Calculations with PBEsol in GPAW are used to establish the strain along [001] under uniaxial stress that gives Ni4SiGe3 (Pm) a density of 7.759 g/cm³, to within 0.004 g/cm³. Runs are limited to the following settings: -1, 0, +1 and +2 %.

The initial run is carried out at 0 % and gives 7.787 g/cm³. The current value being too high, the next setting is taken on the side indicated by the fact that stretching a crystal usually lowers its density. At +1 %, 7.759 g/cm³ is found. With this result inside the tolerance, the search is complete after two runs.